# Adjusting pressure to reach a given mean nearest-neighbour distance in TaNbP2 (Cm)

This search finds the pressure for which TaNbP2 (Cm) reaches a mean nearest-neighbour distance of 2.5066 Å, with a tolerance of 0.0030 Å. Runs use PET-MAD-S 1.6 in UPET. Only the following settings are available for runs: 0, 3, 6 and 12 GPa.

Starting at 0 GPa gives 2.5330 Å. The value is too high. Since pressure usually brings the atoms closer together, the next run uses 3 GPa, which gives 2.5185 Å. The last two runs, joined by a straight line, meet the target at roughly 5.5 GPa. The next run is at 6 GPa: 2.5053 Å. With this result inside the tolerance, the search ends. It took three runs.

The table gives every run from the preceding steps, ordered as they were performed.

| pressure (GPa) | mean nearest-neighbour distance (Å) |
|---|---|
| 0 | 2.5330 |
| 3 | 2.5185 |
| 6 | 2.5053 |